The search covers 13 crystals of three elements. For each candidate, SIESTA 5.4.2 calculates the effective electron mass with vdW-DF. The target is 1.2 mₑ, with a tolerance of 0.1 mₑ.

Each candidate has a band gap from earlier calculations. These values are collected in the following table.

```
candidate,band gap (eV)
HfWO5 (Cc),2.3
HgGe2Br6 (P-3m1),2.1
Cs2PdF6 (Fm-3m),2.1
LaAuS2 (Pnnm),1.9
Ge2SnO6 (C2),2.1
Ti2CN4 (P-3m1),0.9
ZnSiN2 (R3m),0.7
CaSnO3 (cubic perovskite),0.6
Hf2CN4 (P-3m1),2.5
LaAlO3 (cubic perovskite),3.6
ScAl3O6 (R3),5.0
LiTaO3 (R3c),3.8
GaInP2 (P3m1),0.3
```

Earlier results cover crystals of three elements. They show that a larger band gap mostly comes with a larger effective electron mass. The workflow uses this to pick candidates.

The first calculation is for LaAuS2. The effective electron mass is 0.5 mₑ. This result is too low. The next candidate therefore has a larger band gap. It is Hf2CN4, with a band gap of 2.5 eV. Its result is 1.0 mₑ. The value falls short of the target. A crystal with a larger band gap is chosen next: LiTaO3, at 3.8 eV. It gives 1.2 mₑ. Its result matches the target of 1.2 mₑ within the tolerance. This crystal is the one sought.